**A search among single layers that contain chlorine for a given electron affinity**

This search goes through 14 single layers that contain chlorine to find one with an electron affinity of 4.0 eV within 0.1 eV. The calculations use rev-vdW-DF2 in VASP, one crystal at a time.

Previous calculations have established the band gap of each candidate. These values are collected here.

| candidate | band gap (eV) |
|---|---|
| CoIrCl6 | 1.1 |
| CdSiCl6 | 3.7 |
| Ge2NCl | 1.0 |
| MnCl2 | 1.5 |
| ScFeCl6 | 0.6 |
| BeCl2 | 5.9 |
| ZrNCl | 1.9 |
| ScAlCl6 | 3.8 |
| MnGeCl6 | 0.8 |
| CaCl2 | 5.7 |
| PbCl2 | 3.1 |
| CrClO | 0.7 |
| CrCl3 | 1.8 |
| SnPbCl2O2 | 2.1 |

Earlier results for single layers that contain chlorine show that those with a larger band gap mostly have a smaller electron affinity. This guides the choice of the next candidate.

We start with CrClO, which gives 5.2 eV. That is above the target, so we choose SnPbCl2O2, whose band gap of 2.1 eV is larger. It gives 5.0 eV. The result lies above the target. We therefore move to a larger band gap and calculate CdSiCl6 (3.7 eV), which yields 4.0 eV. It matches the target of 4.0 eV within the tolerance, and the search stops after three runs.